Find, with PBE in GPAW, the thickness of a film with (010) faces that gives CoNiB2 (Amm2) a surface energy of 2.718 J/m² within 0.006 J/m². Runs are possible only at 4.4, 5.8, 7.3 and 8.8 Å.

Start at 4.4 Å, which gives 2.844 J/m². With the extreme setting the value is too high, which leaves settings on one side only. 7.3 Å comes next and gives 2.751 J/m².

Right direction, not far enough, so 8.8 Å is next: 2.720 J/m². The target of 2.718 J/m² is met within the tolerance, and the search stops here.